## Looking among crystals that contain gallium for a given maximum zone-centre phonon frequency without LO shift

I go through 15 crystals that contain gallium one by one, calculating the maximum zone-centre phonon frequency without LO shift with MACE-MPA-0+D3(BJ) in MACE, until one is within 20.0 cm⁻¹ of 657.2 cm⁻¹. I collect the bulk modulus of each candidate from earlier calculations in the table below.

```
candidate           bulk modulus (GPa)
AlGa2InO6 (R3)                   196.9
LaGaIn2O6 (R3)                   136.2
Sc2AlGa2N5 (C2/m)                215.9
ScAlGa2N4 (P-42m)                168.9
Al5GaAs4P2 (Cm)                   91.1
Al4Ga2As3P3 (Pm)                  89.8
Sc3Al4GaN8 (Cm)                  163.9
GaIn3Sb4 (Pm)                     46.7
Ga6SbAsP4 (Cm)                    79.0
Al3GaIn2N6 (P31m)                172.6
ScGa5N6 (R3)                     162.2
Ga5InAs6 (P3m1)                   69.0
Al2GaInSb4 (P-42m)                54.3
AlGaCu2Te2Se2 (C2)                60.0
Al3Ga5Se8 (P3m1)                  36.8
```

Among crystals that contain gallium, a higher bulk modulus has mostly gone with a higher maximum zone-centre phonon frequency without LO shift in earlier results, so I let the bulk modulus guide my choice. First candidate: Al2GaInSb4. Its maximum zone-centre phonon frequency without LO shift comes out as 300.2 cm⁻¹. Too low, so next a crystal with a higher bulk modulus: ScAlGa2N4, at 168.9 GPa. It gives 696.1 cm⁻¹. Drawing a straight line through the last two points, I expect the target near a bulk modulus of 157.6 GPa. I take ScGa5N6 (162.2 GPa) and get 658.9 cm⁻¹. This crystal meets the target of 657.2 cm⁻¹, and the search is over.